### Matching a target surface energy within a set of films that contain magnesium

Calculations with PBEsol, performed in SIESTA 5.4.2 for one candidate at a time, are used to find which of 8 films that contain magnesium has a surface energy of 1.011 J/m² to within 0.040 J/m². For each candidate, the mean nearest-neighbour distance is available from earlier calculations. The values are as follows.

```
candidate       crystal structure   film  mean nearest-neighbour distance (Å)
MgCdTe2(11-20)                R3m  7.0 Å                                2.780
MgZnF4(100)               P-42_1m  9.5 Å                                1.980
MgPd(110)               CsCl type  9.0 Å                                2.687
Ba2Mg(101)                 I4/mcm  5.6 Å                                3.459
MgCd2O3(10-10)              P-3m1  8.4 Å                                2.131
MgGaN(100)                 P4/nmm  4.8 Å                                1.938
CaLiMg2(110)               P4/mmm  7.7 Å                                3.019
CaMg2Bi2(0001)              P-3m1  7.6 Å                                2.938
```

The choice of candidates is guided by earlier results for films that contain magnesium, in which a larger mean nearest-neighbour distance mostly accompanies a lower surface energy.

1. For MgCdTe2(11-20), the first candidate, the surface energy comes out as 0.372 J/m².
2. This is too low, so a crystal with a smaller mean nearest-neighbour distance is taken next. The choice is MgCd2O3(10-10), with a mean nearest-neighbour distance of 2.131 Å, and it gives 2.187 J/m².
3. A straight line through the last two results puts the target at a mean nearest-neighbour distance of about 2.552 Å. Of the remaining candidates, MgPd(110) comes closest, at 2.687 Å, and gives 1.361 J/m².

The screening stops here without a result. Taken together, the computed values and the selection rule indicate a mean nearest-neighbour distance between 2.687 Å and 2.780 Å for the wanted crystal, and none of the candidates still untried lies in that range. The value closest to the target of 1.011 J/m² was 1.361 J/m², obtained for MgPd(110).